Search over biaxial strain in the (010) plane for a target density of SrGa2In2 (Imm2)

Target: density of SrGa2In2 (Imm2) equal to 5.882 g/cm³, within 0.008 g/cm³. The biaxial strain in the (010) plane needed is found from PBE calculations in GPAW 26.7.0. Only the settings -2.4, -1.6, -0.8 and 0 % are available for calculation.

At 0 %, 5.835 g/cm³ is obtained. Because stretching a crystal usually lowers its density, and the value obtained so far is too low, the search was moved to -1.6 %. This run gave 5.943 g/cm³. The last two runs, joined by a straight line, put the target near -0.70 %. At -0.8 %, the nearest available setting, 5.884 g/cm³ is obtained. The result lies within the tolerance of the target, so the search was ended after three runs.

The runs are summarised in the following table, in order of execution.

| strain (%) | density (g/cm³) |
|---|---|
| 0 | 5.835 |
| -1.6 | 5.943 |
| -0.8 | 5.884 |